Searching films with (11-20) faces for a wanted electron affinity

Question: which of 11 films with (11-20) faces reaches an electron affinity of 3.677 eV, to within 0.040 eV? Candidates are run one after another with rev-vdW-DF2 in VASP 6.6.1. The structures used here come from an earlier relaxation with PBE.

From earlier calculations, the candidates have the following values of band gap:

| candidate | crystal structure | film | band gap (eV) |
|---|---|---|---|
| Al4BiSbAs2(11-20) | R3m | 10.7 Å | 0.39 |
| CdGe2Te3(11-20) | – | 13 Å, Cd at the surface | 0.42 |
| ZnCd2Te3(11-20) | P3m1 | 9.2 Å | 1.33 |
| ZnTe(11-20) | wurtzite | 8.7 Å | 1.88 |
| Cd3SeS2(11-20) | P3m1 | 8.5 Å | 1.44 |
| Zn2SeS(11-20) | R3m | 4.0 Å | 2.47 |
| Al5As4P(11-20) | R3m | 6.0 Å | 0.37 |
| InAs(11-20) | wurtzite | 8.7 Å | 0.89 |
| CaCuP(11-20) | P6_3/mmc | 6.1 Å | 0.46 |
| CdPbSeS(11-20) | R3m | 10.6 Å | 1.56 |
| SiGe2Sn(11-20) | R3m | 6.3 Å, H-capped | 1.12 |

Among films with (11-20) faces, a larger band gap has mostly gone with a smaller electron affinity in earlier results, and the search uses that as a guide.

1. Starting with CaCuP(11-20), we get 3.903 eV.
2. Since that is too high, we pick SiGe2Sn(11-20), whose band gap is larger at 1.12 eV. Its result is 3.756 eV.
3. A linear estimate from the last two results points to a band gap of about 1.47 eV. The closest remaining candidate is Cd3SeS2(11-20), at 1.44 eV, and it gives 4.626 eV.
4. With Cd3SeS2(11-20), the result moved away from the target instead of toward it. The band gap isn't all that counts, so we go on with the search. Since that is too high, we pick Zn2SeS(11-20), whose band gap is larger at 2.47 eV. Its result is 3.665 eV.

That matches the target of 3.677 eV, so the search ends here.